Crystals of four elements: search for a crystal with the required volume per atom

Among 11 crystals of four elements, a crystal with a volume per atom of 28.6 Å³ (tolerance 0.7 Å³) was sought. Each candidate was calculated in turn with PBEsol in GPAW. The table below gives the known mean atomic mass for every candidate.

```
candidate   structure  mean atomic mass (u)
InCuAuSn         P3m1                   124
AlGa6SbAs6         Cm                    73
SrTi2SnO6        P4mm                    40
TiZnCu2S4       I-42m                    46
CdFeTeO          Pmmm                    78
LuScAl2S6      P2_1/c                    47
In3SbAsP         P3m1                    95
Ca3Nb2SnO9      P-3m1                    38
Y2TaNbO8        P-4m2                    48
TiNbVN3          Imm2                    39
RbK3Na4Te4      P-43m                    67
```

Among crystals of four elements, earlier data showed mean atomic mass and volume per atom mostly rising together: a higher mean atomic mass usually meant a larger volume per atom. Candidates were picked accordingly.

1. The first candidate was Y2TaNbO8, with a volume per atom of 14.5 Å³.
2. Since the value fell short of the target, In3SbAsP was chosen for its higher mean atomic mass of 95 u. The result was 29.1 Å³.

This crystal fulfilled the target, 28.6 Å³, and the search ended after two runs.